### Tuning the minimum direct gap of MgZnO2 (R-3m) by biaxial strain in the (0001) plane

The task is to determine the biaxial strain in the (0001) plane that brings the minimum direct gap of MgZnO2 (R-3m) to 4.746 eV, allowing a deviation of 0.010 eV. Each run is a GLLB-SC calculation in GPAW 26.7.0. The geometries used here come from an earlier relaxation with PBE. Consider only -2, -1, 0, +1 and +2 %, since runs at any other setting are not possible here.

A first calculation at 0 % gives 4.895 eV.

Since the value is too high and one run does not fix the direction, a second point is taken at −2 %. It gives 5.021 eV.

A straight line through the last two runs reaches the target at about +2.4 %. The nearest available setting is +2 %, which gives 4.747 eV.

The result is within the tolerance of the target value, so no further run is needed. The search took three runs.

The following table lists each run in turn, from first to last.

```
strain (%)  minimum direct gap (eV)
0                             4.895
−2                            5.021
2                             4.747
```